Screening films that contain magnesium for a target band gap

Target: a band gap of 2.436 eV, within 0.100 eV, among 12 films that contain magnesium. Each candidate is calculated with PBEsol in GPAW, one after the other.

For each candidate, the mean nearest-neighbour distance is already known from earlier calculations:

```json
[
  {"candidate": "MgScAg2(110)", "crystal structure": "–", "film": "10 Å, Mg at the surface", "mean nearest-neighbour distance (Å)": 2.856},
  {"candidate": "CaMgTe2(11-20)", "crystal structure": "P3m1", "film": "11.8 Å", "mean nearest-neighbour distance (Å)": 2.822},
  {"candidate": "KMg3Hg2Bi3(100)", "crystal structure": "–", "film": "7 Å, Hg at the surface", "mean nearest-neighbour distance (Å)": 3.055},
  {"candidate": "Mg5Zn3Cu2O10(11-20)", "crystal structure": "–", "film": "8 Å, Cu at the surface", "mean nearest-neighbour distance (Å)": 1.907},
  {"candidate": "MgCd2S3(100)", "crystal structure": "Pmn2_1", "film": "4.1 Å", "mean nearest-neighbour distance (Å)": 2.406},
  {"candidate": "MgTi(110)", "crystal structure": "CsCl type", "film": "14.1 Å", "mean nearest-neighbour distance (Å)": 2.767},
  {"candidate": "Ba2Mg(101)", "crystal structure": "I4/mcm", "film": "14.0 Å", "mean nearest-neighbour distance (Å)": 3.612},
  {"candidate": "MgO(001)", "crystal structure": "rock salt", "film": "8.4 Å", "mean nearest-neighbour distance (Å)": 2.101},
  {"candidate": "KMg3In2Bi3(100)", "crystal structure": "–", "film": "7 Å, In at the surface", "mean nearest-neighbour distance (Å)": 3.012},
  {"candidate": "MgGeO3(0001)", "crystal structure": "R-3", "film": "13.8 Å", "mean nearest-neighbour distance (Å)": 1.906},
  {"candidate": "MgZn2O3(001)", "crystal structure": "Immm", "film": "13.5 Å", "mean nearest-neighbour distance (Å)": 2.078},
  {"candidate": "MgCdTeS(11-20)", "crystal structure": "R3m", "film": "4.3 Å", "mean nearest-neighbour distance (Å)": 2.484}
]
```

The choice of candidate follows a trend from earlier results for films that contain magnesium: where the mean nearest-neighbour distance is larger, the band gap is mostly smaller. For MgGeO3(0001), the first candidate, the result is 3.823 eV. With the value too high, MgCd2S3(100) follows, with a larger mean nearest-neighbour distance of 2.406 Å. It yields 2.492 eV. This crystal is the one that was looked for, and the search ends after two runs.